Searching crystals of space group P4mm for a chosen effective hole mass

Which of 16 crystals of space group P4mm has an effective hole mass of 0.669 mₑ, within 0.050 mₑ? We calculate the effective hole mass of one candidate at a time with PBEsol in Quantum ESPRESSO.

Earlier calculations already give the band gap of each candidate, listed below.

```
candidate   band gap (eV)
BaSrTi2O6           1.837
CaNbNO2             1.582
HfSnO3              1.331
Na2Mg2CS            0.667
Sr2H2BrCl           3.667
Cs2LiAgCl4          2.530
CsNa2CuTe2          0.465
Mg2ZnCdO4           0.574
TiGeO3              1.557
Ti2SnPb3O9          1.650
Cs3TaNb2O9          1.552
ZrHfPb2O6           2.158
Ba2SrTi3O9          1.824
Hf2SnPb3O9          2.344
BaCaTi2O6           1.767
Y2ScInN4            0.340
```

The search draws on a trend in earlier results for crystals of space group P4mm. Those with a larger band gap mostly show a larger effective hole mass.

First up is BaSrTi2O6, yielding 1.196 mₑ. That is too high, so we pick a crystal with a smaller band gap: Na2Mg2CS, with 0.667 eV. It gives 0.937 mₑ. Since the value lies above the target, we choose Y2ScInN4 for its smaller band gap, 0.340 eV. Its result is 0.368 mₑ. A linear estimate from the last two results points to a band gap near 0.513 eV. The closest candidate left is CsNa2CuTe2, at 0.465 eV, which yields 0.435 mₑ. The result falls short. The next candidate, Mg2ZnCdO4, has a larger band gap of 0.574 eV and yields 0.642 mₑ. This is the crystal the search is after, found after five runs.